Ge3N4 (I-43d): finding the right share of Ge replaced by Si for a target density

So for Ge3N4 (I-43d), we're looking for the share of Ge replaced by Si where the density comes out at 5.38 g/cm³, within 0.10 g/cm³. The runs are PBEsol, done in VASP. Runs are possible at 0, 16.7, 50, 83.3 and 100 %. That's the full list.

The first run is at 100 %, and it gives 3.46 g/cm³. The first run used the extreme setting. Its value came out too low. That leaves one direction. We try 83.3 % and get 3.90 g/cm³.

Draw a straight line through the last two runs. It hits the target at about 27 %. The nearest setting we can use is 16.7 %. There we get 5.43 g/cm³. That is within the tolerance. We stop here.